Among 9 crystals that contain phosphorus, one was sought with a minimum optical phonon frequency of 187 cm⁻¹, within 6 cm⁻¹. The PBEsol calculations, run in Quantum ESPRESSO 7.5, took one candidate at a time. For each candidate, the mean nearest-neighbour distance was known from previous calculations. These values are collected in the following table.

```
candidate	structure	mean nearest-neighbour distance (Å)
Ga4SbAs2P	P-42m	2.44
Zn2PI	P3m1	2.39
In4Sb3P	P-43m	2.68
AlB3P4	P-43m	2.05
Li2ZnCdP2	R3m	2.48
Li2TaPO6	R3	1.79
AlGaAsP	P3m1	2.39
Al2GaAs2P	I-4m2	2.42
AlInSbP	P-4m2	2.54
```

This rule held for crystals that contain phosphorus in earlier results: those with a larger mean nearest-neighbour distance mostly had a lower minimum optical phonon frequency. It shaped the order of the search.

The calculation for Zn2PI, the first candidate, gave 44 cm⁻¹. The result fell short, so a crystal with a smaller mean nearest-neighbour distance came next. Li2TaPO6, at 1.79 Å, gave 186 cm⁻¹. This was the crystal in question, since its value lay within the tolerance of the target.